Which of 9 crystals that contain tungsten has a formation energy of -0.344 eV/atom, within 0.030 eV/atom? We answer this by calculating the formation energy of one candidate after another with LDA in GPAW.

For each candidate, the mean nearest-neighbour distance from earlier calculations is given below.

```
candidate          mean nearest-neighbour distance (Å)
WN (wurtzite)                                     1.97
TaW2Mo (Pmmm)                                     2.72
CuW3 (Cu3Au type)                                 2.72
WTeSe (R3m)                                       2.57
SrWSeO2 (P4/mmm)                                  2.26
MnW3 (R-3m)                                       2.64
W2MoSi6 (C222)                                    2.54
Al2W (P6_222)                                     2.62
ZrWC2 (R-3m)                                      2.20
```

Earlier results for crystals that contain tungsten show that those with a larger mean nearest-neighbour distance mostly have a higher formation energy. This guides the choice of candidates.

1. The calculation begins with Al2W and yields -0.022 eV/atom.
2. Since the result exceeds the target, the next candidate has a smaller mean nearest-neighbour distance. This is W2MoSi6 (2.54 Å), which gives -0.427 eV/atom.
3. From the last two results, a linear estimate suggests a mean nearest-neighbour distance of about 2.56 Å. Among the remaining crystals, WTeSe (2.57 Å) is closest, and its value is -0.338 eV/atom.

The search is thus complete after three runs, with this crystal as the result.